### Search among indium vacancies for a target defect formation energy

Which of 8 indium vacancies has a defect formation energy of 2.7 eV, within 0.1 eV? The search answers this by calculating one candidate at a time with r2SCAN in VASP 6.6.1. For each candidate, the outward shift of the neighbours is already known from previous calculations. The table collects these values.

\begin{tabular}{lrrr}
\hline
candidate & crystal structure & defect & mean outward shift of neighbours (Å) \\
\hline
GaIn3Sb4 & R3m & In vacancy (site 1 of 3), cell of 31 atoms & -0.3 \\
ScInN2 & Pmc2\_1 & In vacancy, cell of 31 atoms & 0.2 \\
AlIn7Sb2As6 & Pm & In vacancy (site 1 of 7), cell of 31 atoms & -0.2 \\
Sc2AlInN4 & P2/m & In vacancy, cell of 31 atoms & 0.1 \\
AlGa3In4N8 & P3m1 & In vacancy (site 2 of 4), cell of 47 atoms & 0.1 \\
Al2In3As2P3 & Cm & In vacancy (site 1 of 3), cell of 29 atoms & -0.3 \\
MgAlInO4 & Imma & In vacancy, cell of 27 atoms & 0.1 \\
InAlSb2 & P-4m2 & In vacancy, cell of 31 atoms & -0.3 \\
\hline
\end{tabular}

Within indium vacancies, the defect formation energy is mostly higher where the outward shift of the neighbours is larger. This rule from earlier results directs the search. The In vacancy in Sc2AlInN4 is calculated first. It gives 5.1 eV. The result is too high. So the search turns to a smaller outward shift of the neighbours. The choice is the In vacancy in AlIn7Sb2As6, at -0.2 Å. Its result is 3.5 eV. This is above the target. The next crystal is the In vacancy in GaIn3Sb4, whose outward shift of the neighbours of -0.3 Å is smaller. It gives 2.7 eV. This value is close enough to the target. No further crystal is checked.